We search 9 crystals of space group P-4m2 that contain arsenic for a mean nearest-neighbour distance of 2.565 Å within 0.030 Å, calculating each candidate separately with PET-OMat-S in UPET 0.3.1. The following table gives the known mean atomic mass for all candidates.

<table>
<tr><th>candidate</th><th>mean atomic mass (u)</th></tr>
<tr><td>InBAs2</td><td>69</td></tr>
<tr><td>In3AgAs2Te2</td><td>107</td></tr>
<tr><td>Al3AsP2</td><td>36</td></tr>
<tr><td>B2AsN</td><td>28</td></tr>
<tr><td>Al2AsN</td><td>36</td></tr>
<tr><td>Ga3AlAs4</td><td>67</td></tr>
<tr><td>GaSbAs2</td><td>85</td></tr>
<tr><td>Hf2AlAsTe2</td><td>119</td></tr>
<tr><td>Li2FeCoAs2</td><td>46</td></tr>
</table>

In earlier results, crystals of space group P-4m2 that contain arsenic whose mean atomic mass is higher mostly show a mean nearest-neighbour distance that is larger. The choice of candidates relies on this.

The first candidate is Al2AsN, with a mean nearest-neighbour distance of 2.102 Å.

The result falls short of the target. We pick GaSbAs2, with a higher mean atomic mass of 85 u, and obtain 2.602 Å.

Since the value is too high, we move to a lower mean atomic mass and calculate InBAs2 (69 u), which yields 2.298 Å.

The results so far and the search rule suggest that the wanted crystal should have a mean atomic mass between 69 u and 85 u. No untried candidate falls in this range, so the search stops here. Across three runs, the closest value is 2.602 Å, for GaSbAs2.